For CsCuBr3 (P6_3/mmc), the biaxial strain in the (0001) plane giving a density of 4.95 g/cm³ within 0.01 g/cm³ is sought by calculation (PBEsol, VASP). Runs can be set up at 0, +1.2, +2.4 and +3.6 %. Intermediate settings are not possible.

The first calculation, at 0 %, yields 5.04 g/cm³. The value is too high. Stretching a crystal usually lowers its density, so the search moves to +1.2 %, which gives 4.94 g/cm³. The target was 4.95 g/cm³, and this result is within tolerance. Done.